Which biaxial strain in the (010) plane gives Ge3Se4O2 (P1) a mean nearest-neighbour distance of 2.0461 Å within 0.0006 Å? Runs with r2SCAN in the unnamed plane-wave code answer this. Of all settings, only -2.4, -1.2, 0, +1.2 and +2.4 % can be used for runs.

The first run, at 0 %, gives 2.0402 Å. It is known that stretching a crystal usually moves its atoms apart. With the value too low, this favours +1.2 %, which gives 2.0431 Å. The last two runs, joined by a straight line, put the target near +2.4 %. At +2.4 %, the closest setting available: 2.0461 Å. That matches 2.0461 Å within tolerance, and the search stops here, after three runs.